# Share of Ga replaced by In as a means of setting the mean nearest-neighbour distance of GaAs (zinc blende)

The following runs, performed with PET-MAD-S 1.6 in UPET 0.3.1, seek the share of Ga replaced by In that brings the mean nearest-neighbour distance of GaAs (zinc blende) to 2.5803 Å, with a tolerance of 0.0200 Å. Calculations are available only at the following settings: 0, 25, 50, 75 and 100 %.

A first calculation at 100 % returns 2.6424 Å. At the extreme setting used first, the value was too high. This leaves only the settings on one side to be tried. The run at 75 % gives 2.5440 Å. Although the target of 2.5803 Å lies between the results for 75 % and 100 %, two adjacent settings, neither result is within the tolerance, and no further setting remains. Of the two, 75 % is closer, with 2.5440 Å. A linear estimate places the target at about 84 %.